Searching crystals that contain silicon for a target effective hole mass

Target: an effective hole mass of 1.16 mₑ, within 0.07 mₑ, among 14 crystals that contain silicon. Candidates were calculated one by one with r2SCAN in the unnamed code.

The minimum direct gap of each candidate is already known from earlier calculations:

| candidate | structure | minimum direct gap (eV) |
|---|---|---|
| SiGe | P2_1/m | 0.863 |
| Si2Ge3Sn | I-4m2 | 0.437 |
| ScInSiGeO7 | P1 | 4.027 |
| Si3Ge11 | R3m | 0.694 |
| SiC11 | Cm | 2.838 |
| Sr3Si2Sb4 | C2/c | 0.795 |
| La2Si2O7 | P2_1/m | 5.482 |
| TiSiC2 | Cm | 1.231 |
| Zn2SiO4 | Pbam | 3.075 |
| HfSi3C4 | P3m1 | 1.478 |
| HfTiSi2O8 | Immm | 1.847 |
| Cs3La3Si2Cl4 | Cc | 0.963 |
| Si2SnO6 | C222 | 4.004 |
| Si3SnO8 | C2/m | 4.323 |

For crystals that contain silicon, earlier results show that a larger minimum direct gap mostly goes with a larger effective hole mass. The choice of candidate follows this.

The first candidate is HfSi3C4, with an effective hole mass of 0.67 mₑ. Since the value falls short, we chose SiC11, with a larger minimum direct gap of 2.838 eV, and obtained 0.47 mₑ. With SiC11 the result drifted away from the target, against expectation from the minimum direct gap. So the minimum direct gap is not all that counts, and we went on. Since the value falls short, we chose Si3SnO8, with a larger minimum direct gap of 4.323 eV, and obtained 1.34 mₑ. A straight line through the last two results puts the target at a minimum direct gap of about 4.016 eV. Of those left, ScInSiGeO7 comes nearest (4.027 eV), and it gives 2.13 mₑ. The result for ScInSiGeO7 moved away from the target, against the rule of thumb, so the minimum direct gap is not all that counts. The search continues. We're over the target, so the next candidate should have a smaller minimum direct gap. Zn2SiO4 has 3.075 eV, and it comes out at 1.17 mₑ. So this is the one, and the search is complete after five runs.